The search covers 11 crystals of space group R-3m that contain platinum. The goal is a maximum atomic spin moment of 0.7 μB, within 0.1 μB. One by one, candidates get a PBE calculation in FLEUR. Before these calculations, the structures had been relaxed with PBEsol. For each candidate, the density of states near the Fermi level comes from earlier calculations. They are listed here.

| candidate | DOS within 0.2 eV of the Fermi level (states/eV per atom) |
|---|---|
| NiPt | 1.4 |
| Ni3Pt | 1.5 |
| FePt | 0.7 |
| MnGa2Pt4Re | 0.7 |
| MnAl2FePt4 | 0.7 |
| FeNi2Pt | 1.0 |
| Co2Ni2Pt | 1.2 |
| Co2PtRh | 1.2 |
| MnAl2CoPt4 | 0.8 |
| CoPt | 1.0 |
| CoNi2Pt | 1.2 |

For crystals of space group R-3m that contain platinum, earlier results point one way. When the density of states near the Fermi level is higher, the maximum atomic spin moment is mostly smaller. That helps decide which candidate to try.

We start with CoPt. The result is 1.9 μB. That is too high. So the next crystal should have a higher density of states near the Fermi level. We pick NiPt, with 1.4 states/eV per atom. It gives 0.8 μB. That is close enough to 0.7 μB. The search among the crystals ends here.